To find the strain along [100] under uniaxial stress that brings the transverse strain of ScInCdO4 (Imma) to 0.74 %, within a tolerance of 0.10 %, a sequence of MACE-MPA-0 calculations was run with MACE. It should be kept in mind that the available settings are limited to -3, -1.5, +1.5 and +3 %.

At +3 %, the initial calculation yields −0.99 %.

The result so far was too low, and since a crystal that is stretched in one direction usually shrinks across it, the next run used +1.5 %, which gave −0.50 %.

The last two results, joined by a straight line, point to a setting of about −2.3 %. The nearest one, −3 %, gives 1.00 %.

With the target enclosed by the values at −3 % and +1.5 %, a run at the intermediate setting −1.5 % follows, giving 0.50 %.

The search ended without a suitable setting. The target of 0.74 % lies between the results for −3 % and −1.5 %, which are neighbours among the available settings, but neither falls within the tolerance. The closer of the two is −1.5 %, with 0.50 %, and a straight line between the two results reaches the target at about −2.2 %.